### Locating the strain along [0001] under uniaxial stress at which ZnCdSn2O6 (R3) attains a given minimum direct gap

Calculations with HSE06@PBE in GPAW are used to locate the strain along [0001] under uniaxial stress at which the minimum direct gap of ZnCdSn2O6 (R3) reaches 2.724 eV to within 0.005 eV. The geometries were taken from a preceding relaxation with PBE. Runs are limited to 0, +1.2, +2.4 and +3.6 %, and no intermediate settings are available.

At 0 %, the starting point, the result is 2.755 eV.

A value that is too high at the outermost setting leaves only one direction for the search. The next run therefore used +1.2 %, and the value obtained was 2.723 eV.

The target value is thus reached within the tolerance, and the search ends at this point.

The interpolated setting for exactly 2.724 eV is about +1.16 %.